For ZrSO (P2_13), the volume per atom depends on the share of S replaced by Te. This search finds the share of S replaced by Te that gives a volume per atom of 16.7 Å³, within 0.2 Å³. The calculations are done with PBE in the unnamed plane-wave code. The available settings are limited to 0, 25, 50, 75 and 100 %.

A first calculation is made at 0 %. It returns 15.8 Å³.

The first run used the setting at one end of the range, and its value is too low. Only settings on one side of it remain. The next run uses 25 %. It gives 16.6 Å³.

The target of 16.7 Å³ is reached within the tolerance. The search stops after two runs.